There are 11 crystals of space group P3m1 to choose from. We want one with an effective hole mass of 0.50 mₑ, give or take 0.02 mₑ. Each candidate is calculated in turn with r2SCAN in GPAW 26.7.0. The structures themselves were not relaxed here. That was done before, with PBEsol. Past calculations have worked out the minimum direct gap for each of these crystals. The table below collects them.

| candidate | minimum direct gap (eV) |
|---|---|
| HgCdTe2 | 0.337 |
| ScAlInN3 | 2.733 |
| MgCd3Se2S2 | 1.535 |
| LaLuO3 | 4.870 |
| Mg4TeSeS2 | 2.057 |
| GaInBP3 | 0.413 |
| Al3SbAs2 | 1.206 |
| AlB3P2N2 | 0.948 |
| AlGa2As3 | 1.306 |
| AlGaInP3 | 1.569 |
| Zn2CdHgSe4 | 0.678 |

For crystals of space group P3m1, earlier results point one way. When the minimum direct gap is larger, the effective hole mass is mostly larger too. That helps decide which candidate to try.

LaLuO3 comes first. It gives 1.25 mₑ. That is too high. So the next crystal should have a smaller minimum direct gap. We pick Mg4TeSeS2, with 2.057 eV. It gives 0.51 mₑ. The result is within the tolerance of the target value. This crystal is the answer.